Calculations with r2SCAN in the unnamed plane-wave code show at which biaxial strain in the (001) plane the volume per atom of Ca3Ga8 (Immm) comes to 21.56 Å³, within 0.05 Å³. We can compute results at -1, 0, +1 and +2 %, and at no other setting.

First, a run at 0 %. It gives 21.23 Å³. The current result is too low. Because stretching a crystal usually gives it more volume, the search turned to +2 %, which gave 21.88 Å³. Drawing a straight line through the last two results gives about +1.0 %. The run at +1 %, the nearest setting, yields 21.56 Å³. This matches the target within the tolerance, so the search ends after three runs.